Debye temperature across crystals of space group P3m1: locating a target value

Which of 13 crystals of space group P3m1 reaches a Debye temperature of 603 K, to within 20 K? Candidates are calculated in turn with PBEsol in VASP.

Earlier calculations give the volume per atom of each candidate, listed in the table below.

<table>
<tr><th>candidate</th><th>volume per atom (Å³)</th></tr>
<tr><td>MgCd2S3</td><td>24.0</td></tr>
<tr><td>Zn6Se5S</td><td>21.9</td></tr>
<tr><td>TaNbN</td><td>13.3</td></tr>
<tr><td>MgZnBeTe3</td><td>27.6</td></tr>
<tr><td>ZrHfCN</td><td>12.1</td></tr>
<tr><td>Al3CoNiRu</td><td>12.1</td></tr>
<tr><td>TaWN</td><td>12.7</td></tr>
<tr><td>AlCuIr</td><td>13.4</td></tr>
<tr><td>GaInSb2</td><td>31.6</td></tr>
<tr><td>ZnCdHgSe3</td><td>26.5</td></tr>
<tr><td>Hf2TiCN2</td><td>11.0</td></tr>
<tr><td>AgPdSnSb</td><td>21.4</td></tr>
<tr><td>MgCd2Te3</td><td>33.9</td></tr>
</table>

Among crystals of space group P3m1, a larger volume per atom mostly goes with a lower Debye temperature, according to earlier results. The search uses this trend to pick the next candidate.

First, AgPdSnSb is calculated, giving a Debye temperature of 208 K. With the result below the target, the search moves to a smaller volume per atom and takes Hf2TiCN2 (11.0 Å³), which gives 601 K. The search therefore ends here, with this crystal as the one sought.